# Selecting from crystals of space group I-4 by minimum direct gap

Among 10 crystals of space group I-4, we look for one with a minimum direct gap of 0.81 eV, within 0.10 eV. Each candidate is calculated in turn, using AM05 in Quantum ESPRESSO 7.5. The geometries used here come from an earlier relaxation with r2SCAN.

The table below gives the known mean atomic mass of each candidate.

| candidate | mean atomic mass (u) |
|---|---|
| CdAgAuSiS4 | 71.70 |
| Hf2NbAlO8 | 50.41 |
| CuAuRe2O8 | 63.41 |
| Si9C | 26.48 |
| HfGe2SnO8 | 47.54 |
| ZrHfGe2O8 | 45.25 |
| CdCuAgSiS4 | 55.02 |
| Sc2CdS4 | 47.22 |
| Hf2NbGaO8 | 53.97 |
| HfTiGe2O8 | 41.63 |

In earlier results for crystals of space group I-4, candidates with a higher mean atomic mass have mostly had a smaller minimum direct gap, which points the search in a useful direction.

The first candidate is CuAuRe2O8, with a minimum direct gap of 0.65 eV. The value is below the target, so we turn to a crystal with a lower mean atomic mass. For CdCuAgSiS4, at 55.02 u, the result is 0.86 eV. Since the result lies within the tolerance, this is the crystal sought and no further candidates need checking.